Searching crystals of space group Pmmm for a given formation energy

The question is which of 17 crystals of space group Pmmm reaches a formation energy of -0.973 eV/atom, give or take 0.100 eV/atom. Each candidate gets its own SevenNet-l3i5 calculation in SevenNet 0.13.0.

What we do know up front is the mean atomic mass of every candidate:

```
candidate   mean atomic mass (u)
Na3InO2                    35.96
Ti3NbSi4                   43.61
NiPdPt2                   138.82
Zr3HfO8                    48.35
Mg2Cd2TeS3                 62.15
FeCoPt2                   126.23
ScZrVMn                    60.52
Cd3CS                      76.26
Co3Pd3Si2                  69.03
Ta2NbMoS8                  67.27
FeCoPd2                    81.90
Zr2TiVC4                   41.16
FeCoNi2                    58.04
Fe2CoPt                    91.43
ZrHfTi2O8                  41.12
Zr3SiO8                    35.81
CoNiPtW                   124.14
```

So to pick the next candidate, we lean on what earlier results show for crystals of space group Pmmm: those with a higher mean atomic mass mostly have a higher formation energy. The first candidate is Cd3CS, which gives 0.437 eV/atom. The value being too high, the search turns to Na3InO2, which has a lower mean atomic mass (35.96 u). Its calculated value is -0.906 eV/atom. So this is the crystal we were looking for.